## The share of Sb replaced by Bi at which Sb2Te3 (R-3m) reaches the lattice parameter c I was after

My question here is simple: what share of Sb replaced by Bi brings the lattice parameter c of Sb2Te3 (R-3m) to 10.50 Å, give or take 0.02 Å? To find out, I ran MACE-MPA-0+D3(BJ) calculations in MACE 0.3.16. I could only run the calculations at 0, 25, 50, 75 and 100 %, so the answer has to come from those settings.

I began with 0 %, which gives 10.24 Å. Because I had started at an extreme setting and fallen short, there was only one direction left to go. I moved to 50 % and obtained 10.44 Å. Fitting a straight line to the last two runs points to about 65 %. The nearest setting, 75 %, gives 10.50 Å. That result lies within the tolerance, so three runs were all it took.